The aim of this part of the work was to locate the share of Ga replaced by Al for which the lattice parameter b of Ga2In2AsP3 (R3m) equals 4.0466 Å within a tolerance of 0.0005 Å. The calculations were carried out with MACE-MPA-0+D3(BJ) in MACE 0.3.16. Since runs are possible only at 0, 25, 50, 75 and 100 %, the answer is restricted to these values.

At 50 %, the initial run gives 4.0478 Å. As this exceeds the target and the direction of the dependence was not yet known, we made a second run at 100 % and obtained 4.0406 Å. The results at 50 % and 100 % enclose the target, and a run at 75 %, between these two, gives 4.0463 Å. This value lies within the tolerance, so the search was complete after three runs. Interpolation between the existing runs indicates that exactly 4.0466 Å corresponds to a setting of about 70.0 %.